### Searching crystals that contain lithium for a target mean nearest-neighbour distance

One at a time, 11 crystals that contain lithium are calculated with MACE-MPA-0 in MACE until one shows a mean nearest-neighbour distance of 1.9210 Å, within 0.0300 Å.

The table below lists the mean atomic mass, already known, for each candidate.

\begin{tabular}{lrr}
\hline
candidate & structure & mean atomic mass (u) \\
\hline
Li8GeO6 & P6\_3cm & 14.9 \\
Li2Pd3Se8S & R-3m & 71.2 \\
SrLi2Ta2Se7 & I4/mmm & 84.7 \\
Li4Fe3MoP4 & Amm2 & 34.6 \\
Li2VF6 & P-31m & 19.9 \\
LiTi2Ag & P4mm & 52.6 \\
LiTi2O4 & spinel & 23.8 \\
CsLiTa2O6 & Amm2 & 59.8 \\
LiTi2BiO6 & P4/mmm & 40.8 \\
Sr2Li2Mg2O5 & P-3m1 & 28.9 \\
KLiO & P6\_3/mmc & 20.7 \\
\hline
\end{tabular}

For crystals that contain lithium, earlier results indicate that the mean nearest-neighbour distance is mostly larger where the mean atomic mass is higher. The search uses this as a guide.

To begin with, Sr2Li2Mg2O5 is calculated and yields 2.2376 Å. Since the result is too high, the next candidate has a lower mean atomic mass. This is Li8GeO6, at 14.9 u, and it gives 1.9097 Å. Since this is within the tolerance of the target value, this crystal is the one that was looked for, found after two runs.